# Which pressure gives Os (hcp) the wanted shortest interatomic distance

For Os (hcp), we look for the pressure at which the shortest interatomic distance equals 2.641 Å to within 0.006 Å. Each run uses PBEsol in the unnamed code. Runs are possible only at -2, -1, 0, 3, 7, 15, 30, 50, 75 and 100 GPa, so the answer is limited to these settings.

The first run, at 7 GPa, gives 2.655 Å. The current result is too high, and pressure usually brings the atoms closer together. The search accordingly continues with 100 GPa and obtains 2.536 Å. Drawing a straight line through the last two points gives about 17.9 GPa. The nearest setting we can use, 15 GPa, yields 2.641 Å. With this, the target is met and the search is complete.